At what biaxial strain in the (0001) plane is the volume per atom of Sc2RuBiO6 (R3) 12.69 Å³, to within 0.02 Å³? We find out with MACE-MPA-0 calculations in MACE. Runs are possible only at -1.5, -0.75, 0, +0.75 and +1.5 %.

A run at 0 % opens the search with 12.85 Å³. With the value too high, the search turns to −0.75 %, because stretching a crystal usually gives it more volume. The run gives 12.78 Å³.

A linear estimate places the target at about −1.71 %. Since −1.5 % is the nearest available setting, the next run uses it and gives 12.70 Å³. That is within the tolerance. The search ends after three runs.